For LiMg2Pt (Heusler), the biaxial strain in the (001) plane that brings the strain normal to the plane to −1.209 % within 0.100 % was sought through calculations with PET-OMAD-S in UPET 0.3.1. Calculations can be performed only at the following settings: -1, -0.5, +0.5 and +1 %.

A first run was made at −1 % and gave 1.313 %.

The result up to this point was too high. This, together with the fact that a crystal that is stretched in a plane usually gets thinner across it, led to +0.5 % being calculated next, and −0.611 % was obtained.

A linear estimate from the last two runs places the target near +0.97 %. The run was made at +1 %, the closest setting available, and gave −1.198 %.

This lies within the tolerance, and the search was ended after three runs.

In the following table, each run is listed in the order of its execution.

| strain (%) | normal strain (%) |
|---|---|
| −1 | 1.313 |
| 0.5 | −0.611 |
| 1 | −1.198 |